The goal is a formation energy of -0.62 eV/atom, within 0.10 eV/atom. The candidates are 15 crystals of four elements. We calculate them one after the other with PBEsol, using GPAW. Below is the mean atomic mass of each candidate. These values are already known.

```
candidate    structure  mean atomic mass (u)
Cs2TlWF6         Fm-3m                 76.80
Li2CdSnPb2         R3m                109.90
Ca2NbBiO6       P4/mmm                 47.80
TaNb2VO8          Cmm2                 45.47
RuWSi3Ge          P4mm                 73.63
Lu2ScNbO7           Cm                 54.53
Pt4Te2Se3S3         Pm                114.05
HfFe2MoSb2         R3m                104.94
NaLiGa2Te4         I-4                 84.97
Ba2GeSnF12        C2/m                 43.37
BaTiAl2O6       P2_1/m                 33.52
TaMoCS            P3m1                 80.24
Zr2InBiTe2       P-4m2                126.91
Ba2HfSnSe6       P-3m1                104.57
Mg2Mn3AlTe8       R-3m                 90.09
```

We use a trend from earlier results. In crystals of four elements, a higher mean atomic mass usually comes with a higher formation energy.

The search begins with TaNb2VO8, which gives -2.62 eV/atom. Too low. We move to a higher mean atomic mass and choose Mg2Mn3AlTe8, whose mean atomic mass is 90.09 u. The result is -0.29 eV/atom. A straight line through the last two results reaches the target at a mean atomic mass of about 83.77 u. The nearest remaining candidate is NaLiGa2Te4, with 84.97 u. We get -0.54 eV/atom. This matches the target of -0.62 eV/atom. The search ends here.